**Screening films that contain tin by surface energy**

Among 11 films that contain tin, you look for a surface energy of 1.685 J/m², with a tolerance of 0.030 J/m². The calculations run one by one in SevenNet with SevenNet-l3i5. Previous calculations supply the mean nearest-neighbour distance of all candidates, listed below.

\begin{tabular}{lrrr}
\hline
candidate & crystal structure & film & mean nearest-neighbour distance (Å) \\
\hline
NiCuAgSn(100) & Pmn2\_1 & 8.7 Å & 2.614 \\
LaSn3(111) & Cu3Au type & 5.5 Å & 3.125 \\
Rb2SnF6(11-20) & P-3m1 & 9.3 Å & 2.191 \\
HfSnO4(010) & Pnc2 & 9.8 Å & 2.024 \\
ScAuSn(110) & half-Heusler & 11.5 Å & 2.773 \\
Sn4PbSe5(110) & I4/mmm & 12.0 Å & 2.795 \\
Mn3Sn(0001) & P6\_3/mmc & 6.5 Å & 2.719 \\
AuSn(10-10) & NiAs type & 11.3 Å & 2.861 \\
CdSnO3(001) & C2/m & 7.0 Å & 2.072 \\
AuPdSn2(10-10) & P-3m1 & 14.7 Å & 2.755 \\
Sr2TiSnO6(100) & I4/m & 5.7 Å & 2.028 \\
\hline
\end{tabular}

Past results for films that contain tin guide the search. In these crystals a larger mean nearest-neighbour distance mostly means a lower surface energy. For AuPdSn2(10-10), the first candidate, you obtain 0.478 J/m². To raise the value, you take HfSnO4(010), with a smaller mean nearest-neighbour distance (2.024 Å), and obtain 1.705 J/m². That matches the target of 1.685 J/m², and the search ends after two runs.